For GeP (single layer), a formation energy of -0.019 eV/atom is targeted, with a tolerance of 0.008 eV/atom. The share of Ge replaced by Si is varied, and each setting is calculated with PBE in VASP 6.6.1. Runs could be carried out at 0, 16.7, 66.7, 83.3 and 100 % and at no other setting.

At 16.7 %, the result is -0.040 eV/atom. The value falls short of the target. A second setting, 66.7 %, is tried to see how the result responds. It gives -0.110 eV/atom. A linear estimate puts the target at roughly 2 %. The nearest setting, 0 %, gives -0.017 eV/atom. This value is within the tolerance. The search ends after three runs.